Screening crystals of two elements for a target effective hole mass

The question is which of 12 crystals of two elements has an effective hole mass of 3.702 mₑ, within 0.100 mₑ. The effective hole mass is calculated for one candidate at a time with r2SCAN+D3(BJ) in the unnamed plane-wave code. From earlier calculations, the band gaps of the candidates are as follows.

```
candidate  structure  band gap (eV)
CdCl2          P-4m2          3.496
BeCl2           Ibam          7.064
Sb2Te3          R-3m          0.306
HgI2        P4_2/nmc          1.507
GaS           P6_3mc          1.908
CO2             Pnma          7.340
InSe        P6_3/mmc          0.875
NiO2       CdI2 type          1.310
WS2              R3m          1.150
NbBr5           I4/m          1.285
WS2         P6_3/mmc          1.119
GeS2            Ibam          2.219
```

The choice draws on earlier results for crystals of two elements: those with a larger band gap mostly show a larger effective hole mass. For BeCl2, the first candidate, the effective hole mass comes out as 2.907 mₑ. Too low. Next comes CO2, whose band gap is larger, at 7.340 eV, and its result is 3.677 mₑ. Its value matches the target of 3.702 mₑ within the tolerance, so the search ends here.